**Which of the crystals of space group P3m1 that contain oxygen has the wanted density**

Which of 11 crystals of space group P3m1 that contain oxygen has a density of 4.535 g/cm³, within 0.200 g/cm³? The density is calculated for one candidate at a time with r2SCAN+rVV10 in the unnamed code.

Each candidate's mean atomic mass is already available, as listed here.

```
candidate   mean atomic mass (u)
LaY3O6                        50
MgZrGe2O5                     38
Zn5CdO6                       45
MgZn2Ge3O6                    39
Si3GeO8                       24
LiNiSO                        28
ZnGe2SnO5                     45
PtSO                          81
MgTiGe2O5                     33
MgHfGe2O5                     48
PtSeO                         97
```

The choice of candidate follows a pattern seen earlier for crystals of space group P3m1 that contain oxygen. Where the mean atomic mass is higher, the density is mostly higher as well.

The calculation for MgTiGe2O5, the first candidate, gives 3.901 g/cm³. Since the value falls short of the target, MgZn2Ge3O6 follows, with a higher mean atomic mass of 39 u. It yields 4.425 g/cm³. MgZn2Ge3O6 reaches 4.425 g/cm³, which meets the target of 4.535 g/cm³. This took two runs in total.